Using PBEsol in VASP 6.6.1, we look for the pressure at which GdCoAgB2 (I-4m2) reaches a lattice parameter a of 3.6813 Å, allowing 0.0060 Å either way. Runs can only be done at the following settings: 0, 4, 8, 12 and 16 GPa.

We start at 12 GPa and get 3.6235 Å.

So far the result is too low. The physics helps here: pressure usually shortens the lattice parameters. Following that, we go to 8 GPa, which gives 3.6510 Å.

A linear estimate based on the last two runs lands at about 3.6 GPa. The run at the nearest setting, 4 GPa, gives 3.6804 Å.

This falls inside the tolerance, so the search is finished.